Using PBEsol in VASP 6.6.1, we calculate the electron affinity of 17 films with (010) faces that contain tellurium one by one until one reaches 3.61 eV within 0.04 eV.

The following table collects the band gap of the candidates, taken from earlier calculations.

```
candidate           crystal structure                    film  band gap (eV)
GeSnSb2Te3Se2(010)                 Cm                  11.8 Å           0.57
Zn5TeSe3S(010)                   Imm2                   6.0 Å           1.49
RbHfAgTe3(010)                 P2_1/m                   4.2 Å           1.42
Ge3Te2S(010)                       Cm                   4.0 Å           0.69
Sn2Sb2Te5(010)                     Cm                   6.2 Å           0.60
MgCd2Te2Se(010)                    Cm                   9.0 Å           1.78
CdHg2Te2S(010)                      –  14 Å, S at the surface           0.16
Mg2Zn2Te3S(010)                    Cm                  10.6 Å           2.03
ZnCd2Te3(010)                    Imm2                   6.7 Å           1.52
LaAsTe(010)                      Pnma                   4.1 Å           0.36
GaAgTeSe(010)                      Cc                   8.6 Å           1.28
ZnHg2Te2S(010)                   Imm2                   8.8 Å           0.49
Sb2Te2Se(010)                    C2/m                   6.3 Å           0.26
Sc2Ge2Te3Se2(010)                  Cm                   8.5 Å           0.84
Mg3ZnCd2Te6(010)                   Cm                   6.8 Å           1.88
Ge5Te3S2(010)                      Cm                   8.0 Å           0.70
Sb2TeSeS(010)                  P2_1/m                   4.1 Å           1.63
```

Among films with (010) faces that contain tellurium, a larger band gap mostly goes with a smaller electron affinity, according to earlier results. The search uses this to pick the next candidate. ZnHg2Te2S(010) comes first and gives 4.37 eV. Too high. The next candidate, Sb2TeSeS(010), has a larger band gap (1.63 eV) and yields 3.65 eV. That matches the target of 3.61 eV, and the search stops after two runs.